Search over biaxial strain in the (100) plane for a given strain normal to the plane of Al2Ga6P7N (Pm)

For Al2Ga6P7N (Pm), the biaxial strain in the (100) plane is sought at which the strain normal to the plane equals 0.7 % within 0.1 %. The search uses PBE as implemented in VASP. Runs may be carried out at -1.6, -0.8, +0.8 and +1.6 %, and at no other settings.

The search begins at −1.6 %, where the value is 1.0 %.

It is known that a crystal that is stretched in a plane usually gets thinner across it. With the present value too high, the search therefore moves to +0.8 %, which returns −0.5 %.

The last two points, joined by a straight line, meet the target at around −1.12 %. Taking the nearest available setting, −0.8 %, the result is 0.5 %.

Between the adjacent settings −1.6 % and −0.8 % the result crosses 0.7 %, but neither result is within tolerance, so no available setting qualifies. The closest is −0.8 % (0.5 %). Interpolating linearly between them gives an estimate of about −1.12 %.